For Rb2Se (antifluorite), the thickness of a film with (110) faces is to be found at which the mean nearest-neighbour distance comes to 3.357 Å, with a tolerance of 0.005 Å. The runs are done with PBE in the unnamed code. No settings other than 5.7, 11.5, 17.2 and 23 Å are accessible for the runs.

The first run is made at 17.2 Å, and 3.452 Å is obtained.

The result is too high, and the direction cannot be told from a single run. At 5.7 Å, 3.360 Å is then found.

This result is accepted, as it falls within the tolerance of the target. The search required two runs.